# Locating a target ionisation energy among films with (100) faces

An ionisation energy of 5.628 eV, to within 0.090 eV, is the aim of a search among 9 films with (100) faces. Candidates are calculated one at a time with PBEsol in SIESTA. The crystal structures had been relaxed beforehand with HSE06. The candidates are listed below together with their band gap, taken from earlier calculations.

\begin{tabular}{lrrr}
\hline
candidate & crystal structure & film & band gap (eV) \\
\hline
GaAg2BS4(100) & I-4 & 11.0 Å & 1.164 \\
BaY2NiO5(100) & Immm & 5.6 Å & 0.198 \\
InAg2BS4(100) & I-4 & 5.5 Å & 1.254 \\
Sr2MgSb2(100) & Cmc2\_1 & 7.1 Å & 0.287 \\
Zn3Hg2Se5(100) & Imm2 & 6.2 Å & 1.586 \\
MgSn2Pb2Se5(100) & Imm2 & 8.3 Å & 1.060 \\
CdAg2SiTe4(100) & I-42m & 9.4 Å & 0.504 \\
Ag2SiSe3(100) & Cmc2\_1 & 12.0 Å & 1.240 \\
LaZnPO(100) & P4/nmm & 6.0 Å & 0.770 \\
\hline
\end{tabular}

It is known from earlier results for films with (100) faces that the ionisation energy is mostly higher when the band gap is larger. The search is directed accordingly.

As the first candidate, MgSn2Pb2Se5(100) is calculated, and its ionisation energy comes out as 4.401 eV. The value lies below the target. The next candidate, Zn3Hg2Se5(100), has a larger band gap (1.586 eV) and yields 5.643 eV. This crystal is therefore the one sought, and the search is ended.